Among 11 crystals that contain chlorine, one is sought whose longitudinal speed of sound is 2.96 km/s, within 0.10 km/s. Each candidate is calculated in turn, using PET-MAD-S 1.6 in UPET.

The mean atomic mass is already known for all candidates. It is given in the table below.

| candidate | structure | mean atomic mass (u) |
|---|---|---|
| Cs2InAgClF5 | I4mm | 61.9 |
| Co2NCl | P-4m2 | 41.8 |
| Cs2TeICl5 | I4mm | 77.5 |
| Ca3PCl3 | Pm-3m | 36.8 |
| Cs2PtCl6 | Fm-3m | 74.8 |
| Cs3KCl4 | Pm-3m | 72.5 |
| CsSrBrCl2 | P4mm | 74.3 |
| CsSnI2Cl | Pmmm | 108.2 |
| Cs2AgAsCl6 | P4/mmm | 66.1 |
| BaCl2 | fluorite | 69.4 |
| Na2LiBr2Cl | P3m1 | 41.4 |

Among crystals that contain chlorine, the mean atomic mass and the longitudinal speed of sound mostly move in opposite directions. So a higher mean atomic mass points to a lower longitudinal speed of sound. This guides the next choice. The first candidate is Cs2InAgClF5. Its longitudinal speed of sound comes out as 3.25 km/s. Since this is too high, Cs2AgAsCl6 is chosen next. Its mean atomic mass, 66.1 u, is higher. It gives 3.45 km/s. The result for Cs2AgAsCl6 goes the wrong way. The mean atomic mass is therefore not the only factor. The search continues. Because the last result is too high, the search moves to a crystal with a higher mean atomic mass, namely Cs2PtCl6 (74.8 u). The result is 2.26 km/s. A linear estimate from the last two results places the target near a mean atomic mass of 69.7 u. The closest remaining candidate is BaCl2 (69.4 u). It gives 3.69 km/s. By a linear estimate, the target needs a mean atomic mass of about 72.2 u. Among the remaining crystals, Cs3KCl4 is closest (72.5 u). It gives 2.88 km/s. This is the crystal that was looked for. The search ends here.